The question is which of 14 crystals of three elements has an elastic constant C44 of 50.4 GPa, within 6.0 GPa. Candidates were calculated one after another with PET-MAD-S 1.6 using UPET. Values of the volume per atom, obtained in earlier calculations, are available for all candidates and are listed below.

```
candidate  structure  volume per atom (Å³)
Ge3TeS2        P-3m1                22.112
ReWO6         P4/mmm                13.409
CdPbTe2         R-3m                31.453
SrWO4       I4_1/amd                16.926
AlInP2          P3m1                23.038
Si5PbN8          I-4                10.674
Si2CN           R-3m                 8.658
InCuO2      P6_3/mmc                13.646
LaTeF         P4/nmm                23.806
TaNb6P7        P-6m2                15.932
In2SbP          P3m1                30.121
Ag4SbAs         P4mm                19.702
KAsTe2        P4/mbm                34.245
ZnCdTe2        P-4m2                31.711
```

Earlier results for crystals of three elements show that those with a larger volume per atom mostly have a lower elastic constant C44. This relation was used to guide the choice of candidates. For ZnCdTe2, the first candidate, the calculation gave 24.9 GPa. Too low a result led to the choice of a crystal with a smaller volume per atom, namely In2SbP (30.121 Å³), which yielded 19.4 GPa. Against the rule of thumb, In2SbP led away from the target. The volume per atom is thus not the sole factor, and further candidates were considered. As the value fell short of the target, LaTeF, whose volume per atom is smaller at 23.806 Å³, was calculated next and gave 32.8 GPa. The two most recent results, joined by a straight line, point to a volume per atom of roughly 15.512 Å³. TaNb6P7, with 15.932 Å³, is the nearest remaining candidate, and its calculation gave 163.2 GPa. According to a linear estimate, a volume per atom of about 22.743 Å³ is required. The nearest candidate left is AlInP2, at 23.038 Å³, which gave 29.9 GPa. A straight line through the last two results indicates a volume per atom near 21.945 Å³. Among those left, Ge3TeS2 (22.112 Å³) is nearest and gave 53.0 GPa. This crystal is thus the one that was looked for, and no further candidates were calculated.